The aim is to find which of 13 crystals that contain phosphorus has a bulk modulus of 122 GPa, within 6 GPa. The bulk modulus is calculated for one candidate at a time with PET-OMAD-S in UPET. Earlier calculations give the formation energy for every candidate, as shown in the following table.

```
candidate      structure  formation energy (eV/atom)
Al2B6AsP7           P3m1                       −0.22
B7PN6              I-4m2                       −1.04
AlGaPN            P222_1                       −0.53
TaP               I4_1md                       −1.03
Cd3Cu3P4           P-43m                        0.13
Sc2Cd2P2C          P-6m2                       −0.33
BP              wurtzite                       −0.43
AlB2SbP2           I-4m2                       −0.04
ScP            rock salt                       −1.55
Ga3In3Sb2AsP3         Cm                       −0.17
Ga3SbP2             P3m1                       −0.25
Mo2AsP             P-6m2                       −0.53
Cd2PCl               R3m                       −0.33
```

The candidates are crystals that contain phosphorus. For such crystals that contain phosphorus, earlier results link a higher formation energy with a lower bulk modulus in most cases. The choice relies on this link.

The first candidate is Ga3SbP2, with a bulk modulus of 66 GPa.

The result is too low, so the next candidate has a lower formation energy: AlGaPN, at −0.53 eV/atom. It gives 118 GPa.

This is within the tolerance. The search ends after two runs with this crystal.